# Volume per atom of AlPt3 (Cu3Au type) as a function of biaxial strain in the (111) plane

At what biaxial strain in the (111) plane does the volume per atom of AlPt3 (Cu3Au type) equal 14.54 Å³ to within 0.04 Å³? This is determined by r2SCAN calculations in VASP 6.6.1. Calculations are available only at the following settings: -2, -1, 0, +1 and +2 %.

Run 1: at 0 %, result 14.73 Å³.

The current result is too high, and stretching a crystal usually gives it more volume. The search therefore moves to −2 %. Result: 14.37 Å³.

A straight line through the two most recent runs puts the target at roughly −1.1 %. The next run uses −1 %, the closest possible setting, and yields 14.55 Å³.

The result, 14.55 Å³ at −1 %, lies within the tolerance. The search ends after three runs.